### Finding a crystal with a given entropy at 298 K among crystals that contain tin

Task: find which of 8 crystals that contain tin had an entropy at 298 K of 27 J/(K·mol of atoms), within 1 J/(K·mol of atoms). The entropy at 298 K was calculated with PET-OMAD-S in UPET, one candidate at a time.

The table gives the known mean atomic mass of every candidate.

| candidate | mean atomic mass (u) |
|---|---|
| ScPd2Sn (Heusler) | 94.13 |
| SnPbSe2 (R-3m) | 120.96 |
| SnC (wurtzite) | 65.36 |
| Ge2SnPb (P-4m2) | 117.79 |
| SnO2 (Pa-3) | 50.24 |
| PtSn (NiAs type) | 156.90 |
| CdSnSe2 (R-3m) | 97.27 |
| YAu2Sn (Heusler) | 150.39 |

Guide for the choice: in earlier results for crystals that contain tin, those with a higher mean atomic mass mostly also had a higher entropy at 298 K.

Run 1 was on CdSnSe2. The entropy at 298 K came to 47 J/(K·mol of atoms).

Above target, so the search went to SnO2, whose mean atomic mass of 50.24 u is lower. Result: 19 J/(K·mol of atoms).

A straight line through the last two results put the target at a mean atomic mass of about 63.68 u. Of those left, SnC came nearest (65.36 u) and gave 21 J/(K·mol of atoms).

The last result was below the target. Next was ScPd2Sn, chosen for its higher mean atomic mass of 94.13 u, and it gave 41 J/(K·mol of atoms).

Stopped the search after four runs. The results and the search rule placed the mean atomic mass of the wanted crystal between 65.36 u and 94.13 u. No remaining candidate had a mean atomic mass in that range. The closest was SnC, with 21 J/(K·mol of atoms).